We run the unnamed code with r2SCAN+D3(BJ)-ATM on ScN (rock salt) and change the thickness of a film with (001) faces until the mean nearest-neighbour distance lands on 2.2084 Å, within 0.0010 Å. The settings we can actually compute are 6.8, 11.3, 15.8 and 20.3 Å, and that is the full list.

At 6.8 Å, our first calculation gives 2.1926 Å. Starting at an end of the range, we get a value that is too low. That leaves one direction to search in. 15.8 Å comes next and gives 2.2087 Å. That is within the tolerance, so we stop here after two runs.